For ZrSi3O8 (R3m), a change in volume per atom of -1.692 % is wanted, with a tolerance of 0.060 %. The pressure is changed from run to run, and the change in volume per atom is calculated each time with WC in SIESTA 5.4.2. Runs are restricted to a fixed set of settings, namely 0.5, 1, 1.5 and 2 GPa.

A value of -1.306 % is found in the first run, which is made at 1.5 GPa. Here the result lies too high. To find out which way to go, a second run is needed, and it is made at 1 GPa. A value of -0.880 % is obtained. A linear estimate from the last two runs puts the target at about 1.95 GPa. Since the nearest setting that can be used is 2 GPa, the next run is made there. It gives -1.721 %. This is within the tolerance, so the search is complete.

The table below summarises the runs described above, listed in the order in which they were performed.

\begin{tabular}{lr}
\hline
pressure (GPa) & change in volume (\%) \\
\hline
1.5 & -1.306 \\
1 & -0.880 \\
2 & -1.721 \\
\hline
\end{tabular}